Among 11 lead-doped crystals that contain tellurium, we look for a substitution energy of 1.08 eV, within 0.08 eV. The substitution energy of each candidate is calculated in turn, with r2SCAN+rVV10 in the unnamed plane-wave code. Earlier calculations provide the distance to the site's neighbours for all candidates, listed here.

```
candidate,crystal structure,defect,mean distance to neighbours (Å)
Bi3SbTe5Se,Cm,"Pb-doped, cell of 40 atoms",3.18
AgInTe2,I-42d,"Pb-doped, cell of 32 atoms",2.99
Sb2TeSe2,R3m,"Pb-doped, cell of 35 atoms",3.05
Al2GaInTeSe3,–,"Pb-doped, sheet, cell of 32 atoms",2.82
As2Te3,C2/m,"Pb-doped, cell of 30 atoms",3.11
Zn2AlCuTe4,I-42m,"Pb-doped, cell of 40 atoms",2.97
GeSb4Te6S,P-3m1,"Pb-doped, cell of 36 atoms",3.18
In4Te3,R-3m,"Pb-doped, cell of 28 atoms",3.20
BiSbTe2Se,P1,"Pb-doped, cell of 30 atoms",3.10
In3AgP2Te2,P-4m2,"Pb-doped, cell of 32 atoms",2.85
LaBiTeO2,I4mm,"Pb-doped, cell of 25 atoms",2.50
```

For lead-doped crystals that contain tellurium, earlier results give a useful rule: the distance to the site's neighbours and the substitution energy mostly move in opposite directions, so a larger distance to the site's neighbours points to a lower substitution energy. We let this guide the search.

For Pb-doped Al2GaInTeSe3, our first candidate, the calculation gives 1.96 eV. That is too high, so we turn to a crystal with a larger distance to the site's neighbours: Pb-doped Sb2TeSe2, with 3.05 Å. It gives -0.47 eV. The linear estimate gives a distance to the site's neighbours of about 2.90 Å. The nearest candidate left is Pb-doped In3AgP2Te2, whose distance to the site's neighbours is 2.85 Å, and its result is 1.30 eV. The result is above the target, so the next candidate should have a larger distance to the site's neighbours. We take Pb-doped Zn2AlCuTe4, whose distance to the site's neighbours is 2.97 Å, and get 1.60 eV. Here the rule of thumb fails: Pb-doped Zn2AlCuTe4 takes us further from the target. The distance to the site's neighbours alone does not decide the result, but we continue. To bring the result down, we pick a crystal with a larger distance to the site's neighbours, namely Pb-doped AgInTe2 at 2.99 Å. The calculation gives 1.04 eV. This crystal meets the target of 1.08 eV within the tolerance, so it is the one we were looking for. The search took five runs.